The task is to find the share of Lu replaced by La at which LuN (rock salt) has a volume per atom of 16.06 Å³, within 0.20 Å³. The runs use LDA in VASP 6.6.1. Runs can be made only at 0, 25, 50, 75 and 100 %. Settings in between cannot be run.

Start at 25 %. Result: 14.04 Å³. Too low. A single run cannot tell which way to go. The next run is at 0 %: 12.67 Å³. The step went the wrong way. At 75 %, on the opposite side, the value is 16.59 Å³. The results at 25 % and 75 % bracket the target. So 50 % is next. Result: 15.36 Å³. No setting meets the tolerance. 50 % and 75 % are neighbouring settings. The target 16.06 Å³ lies between their results, but neither result is close enough. The closer one is 75 %, with 16.59 Å³. A straight line between the two results reaches the target at about 64 %.